This part of the work searches over biaxial strain in the (001) plane for TiTaAl6 (P4/mmm) until its density matches 5.01 g/cm³ to within 0.01 g/cm³, using PBE calculations in VASP. The available settings are -1, -0.5, 0, +0.5 and +1 %, and nothing in between can be run.

The first run, at −0.5 %, gives 5.13 g/cm³. So far the result is too high. Since stretching a crystal usually lowers its density, we moved to +0.5 % next, and that gave 5.05 g/cm³.

Following a straight line through the last two runs, the target should be near +1.00 %. At +1 %, the nearest setting available, we get 5.01 g/cm³. With that inside the tolerance, we can stop. The search used three runs altogether.

Below is the complete list of runs, kept in the order they were made.

| strain (%) | density (g/cm³) |
|---|---|
| −0.5 | 5.13 |
| 0.5 | 5.05 |
| 1 | 5.01 |